Which of 9 crystals of two elements has a mean nearest-neighbour distance of 3.42 Å within 0.04 Å? To answer this, the mean nearest-neighbour distance was calculated candidate by candidate using revPBE in SIESTA.

For all candidates, the mean atomic mass is already known and is given in the following table.

```
candidate           mean atomic mass (u)
GeSn (zinc blende)                 95.67
In3Sn (I4/mmm)                    115.79
ZrSi (Cmmm)                        59.65
CaF2 (fluorite)                    26.02
BaSr (CsCl type)                  112.48
MoP (WC type)                      63.46
RuS2 (Pnnm)                        55.06
CuPt3 (Cu3Au type)                162.20
Si2Ge (P-3m1)                      42.93
```

For crystals of two elements, earlier results indicate that the mean nearest-neighbour distance tends to be larger when the mean atomic mass is higher. This was used to select the next candidate. The calculation for Si2Ge, taken first, yields 2.42 Å. To raise the result, a candidate with a higher mean atomic mass was selected: In3Sn, with 115.79 u. It gives 3.44 Å. This crystal meets the criterion, and the search stops here.